Goal: find, among 10 crystals that contain germanium, one with a band gap of 3.39 eV (±0.20 eV). Each candidate is calculated in turn with PBE0@PBE in GPAW. The structures were relaxed with PBE beforehand.

Each candidate's mean atomic mass is known in advance:

```
candidate,mean atomic mass (u)
Mg4SiGe (R-3m),32.99
Si3Ge (Pmn2_1),39.22
Ge3Sn3N8 (Pm),49.01
Si2GeSn2CN8 (Pm),35.02
NaAgGeO3 (Pmm2),41.91
Ge4TeSe3 (R3m),81.88
Si2GeN4 (P2_1/m),26.40
ZnGeN2 (P2_1/c),41.51
SiGeO4 (Pmmm),27.45
GeSnC14 (P-4m2),22.47
```

Among crystals that contain germanium, those with a higher mean atomic mass have mostly had a smaller band gap in earlier results. That guides which candidate to try.

Starting with Ge4TeSe3: 1.24 eV. As the value fell short of the target, Ge3Sn3N8, whose mean atomic mass is lower at 49.01 u, was calculated next and gave 2.44 eV. Joining the last two results by a straight line, the target falls at a mean atomic mass of about 22.99 u. Next is GeSnC14, at 22.47 u: 3.39 eV. This crystal fits, so the search stops.